Among 10 crystals of space group C2/m, we seek one whose volume per atom is 10.3 Å³, to within 0.3 Å³. Each candidate is calculated in turn with AM05, using SIESTA. The known values of the mean atomic mass for the candidates are given in the following table.

\begin{tabular}{lr}
\hline
candidate & mean atomic mass (u) \\
\hline
AgBiO2 & 87.2 \\
ZrMo5N6 & 54.6 \\
Rb2GeS3 & 56.6 \\
MgBi2O6 & 59.8 \\
NaFeO2 & 27.7 \\
Zn13Fe & 64.7 \\
Si3GeO8 & 23.7 \\
AgSbO2 & 65.4 \\
AgAsO2 & 53.7 \\
KSrFe4As4 & 65.0 \\
\hline
\end{tabular}

The choice is guided by a tendency seen in earlier results for crystals of space group C2/m: a higher mean atomic mass mostly goes with a larger volume per atom. The first candidate is Zn13Fe. Its volume per atom comes out as 13.3 Å³. The result exceeds the target. We therefore turn to Rb2GeS3, whose mean atomic mass is lower at 56.6 u, and obtain 31.8 Å³. For Rb2GeS3, the value moved away from the target rather than toward it. The mean atomic mass is therefore not the only factor, and the search goes on. As the result is too high, we proceed to NaFeO2, whose mean atomic mass of 27.7 u is lower. The calculation gives 10.5 Å³. This crystal is therefore the one sought, and the search ends here.